Matching a required formation energy across crystals that contain zinc

Which of the 10 crystals that contain zinc has a formation energy of -0.52 eV/atom, within 0.05 eV/atom? To answer this, candidates were calculated one after another with PBEsol in GPAW 26.7.0. The mean nearest-neighbour distance of each candidate, as obtained in earlier calculations, appears in the table below.

\begin{tabular}{lr}
\hline
candidate & mean nearest-neighbour distance (Å) \\
\hline
Mg3ZnSeS3 (Pmm2) & 2.41 \\
Lu6ZnSnC2 (P4/mmm) & 2.53 \\
ZnIn2Se4 (Aem2) & 2.51 \\
ZnSeO4 (F-43m) & 1.88 \\
CaZn2BiAs (P3m1) & 2.68 \\
Zn4Fe3 (C2/m) & 2.56 \\
ZnSiO3 (R-3) & 1.82 \\
Zn3TeSeS (P3m1) & 2.41 \\
ZnPb3Se4 (Pm-3m) & 2.97 \\
Hf4ZnSn (C2/m) & 2.91 \\
\hline
\end{tabular}

For crystals that contain zinc, previous calculations indicate that those with a larger mean nearest-neighbour distance mostly also have a higher formation energy, and the next candidate was chosen on this basis.

For the first candidate, Zn4Fe3, the calculation gave 0.05 eV/atom. With the result above the target, the search moved to Mg3ZnSeS3, whose mean nearest-neighbour distance is smaller at 2.41 Å, and obtained -1.20 eV/atom. Fitting a straight line to the last two results suggests a mean nearest-neighbour distance of roughly 2.49 Å. ZnIn2Se4, at 2.51 Å, is the closest of the candidates left and gave -0.56 eV/atom. As the value lies within the tolerance, this is the crystal sought, found after three runs.